The task was to set the share of Pb replaced by Sn so that PbSe (rock salt) had a volume per atom of 28.617 Å³, within 0.100 Å³. Calculations with PET-MAD-S 1.6 in UPET answered it. Runs were possible only at 0, 25, 50, 75 and 100 %.

We started at 25 %. The result was 29.085 Å³. This was too high. With one run only, the direction was unknown. A run at 75 % gave 27.988 Å³.

Fitting a straight line to the last two points gave about 46 %. At 50 %, the nearest available setting, the value was 28.549 Å³. The target was 28.617 Å³, and this result fell within the tolerance. The search ended.